We search 12 crystals that contain lanthanum for an effective hole mass of 0.57 mₑ. The tolerance is 0.06 mₑ. Candidates are calculated one at a time with PBEsol in Quantum ESPRESSO. For each candidate, earlier calculations provide the band gap. These values are collected below.

```
candidate   structure  band gap (eV)
La2TeS2        I4/mmm          1.067
LaAlGa2O6          R3          3.021
LaPb2PO6        Fm-3m          2.037
La2MgTiO6         R-3          3.277
LaY3Al4O12      Im-3m          2.961
LaTaPb2O6        C2/m          1.822
KLaSe2           R-3m          2.151
La2Si3N4O3    P-42_1m          2.838
LaTaO4          P-4m2          1.977
La4Te2SO3        C222          1.851
K3LaY2Te6        C2/m          1.238
LaYAl2O6        Fm-3m          3.060
```

Earlier results for crystals that contain lanthanum show a trend. Those with a larger band gap mostly have a larger effective hole mass. We use this to guide the choice. We calculate LaYAl2O6 first. Its effective hole mass is 0.79 mₑ. The result is too high. La2Si3N4O3 has a smaller band gap, namely 2.838 eV. It comes out at 1.36 mₑ. La2Si3N4O3 did not behave as the rule of thumb predicts. Its result is further from the target. The band gap is only part of the picture. We are above the target. We pick a crystal with a smaller band gap. That is KLaSe2, with 2.151 eV, and it gives 0.60 mₑ. That crystal meets the target of 0.57 mₑ. The search ends after three runs.